For Si7Ge3 (Imm2), the question was which biaxial strain in the (001) plane would bring the density to 3.269 g/cm³, within 0.006 g/cm³. Runs with PBEsol in the unnamed code were made to settle it. The available settings were -1.6, -0.8, 0, +0.8 and +1.6 %, and no calculations were made between or beyond them.

We began at +0.8 % and obtained 3.282 g/cm³.

At this stage the value was too high. It is known that stretching a crystal usually lowers its density. The search therefore continued with +1.6 %, and the result was 3.252 g/cm³.

The settings +0.8 % and +1.6 % were neighbours, and the target of 3.269 g/cm³ lay between their results. Neither result fell within the tolerance, so the search ended without a match. The closer of the two was +0.8 %, with 3.282 g/cm³. A straight line between the two results reached the target at about +1.15 %.